At which biaxial strain in the (010) plane does the in-plane stress of Co4Ni2Ru (Cm) come to 3.1 GPa, to within 0.7 GPa? This question is addressed through PBEsol calculations carried out in VASP 6.6.1. The available settings are limited to -1.6, -0.8, +0.8 and +1.6 %, and calculations at intermediate values are not possible.

The initial run was made at −0.8 % and produced −3.5 GPa.

The value obtained so far is too low. Since more stretching needs more tensile stress, the next run was made at +1.6 %, which gives 6.6 GPa.

On a straight-line estimate through the last two results, the target lies at about +0.77 %. The next run was therefore made at +0.8 %, the nearest possible setting, and gave 3.4 GPa.

The search is therefore complete, having required three runs in total.